The aim here is to find at which biaxial strain in the (0001) plane the lattice thermal conductivity at 300 K of MgZn2SeS2 (P3m1) comes to 12.52 W/(m K), within 0.07 W/(m K). I answer this with PET-OMat-S calculations in UPET 0.3.1. Calculations can be carried out only at the following settings: -1, -0.5, 0, +0.5 and +1 %.

The first run, at 0 %, gave 12.12 W/(m K).

With the result below the target and no direction yet known, I tried -1 % next, which gave 12.56 W/(m K).

With this value inside the tolerance, I stopped the search after two runs in total.

If I interpolate between the runs, I obtain about -0.909 % as the setting giving exactly 12.52 W/(m K).